This section shows how the pressure needed for a minimum direct gap of 7.439 eV in LiCl (rock salt) can be found by calculation. We accept a deviation of 0.040 eV and use PBE+D3 in SIESTA. In the present case, a calculation can be run at 0, 2.5, 5 and 7.5 GPa only.

To begin with, we try 5 GPa, and the result is 7.371 eV. We are below the target, and from one result we cannot yet tell the direction. We therefore calculate at 7.5 GPa as well, with the result 7.462 eV. With this result the target is met within the tolerance. In total the search required two runs. Interpolating between the calculated points, we expect exactly 7.439 eV at about 6.87 GPa.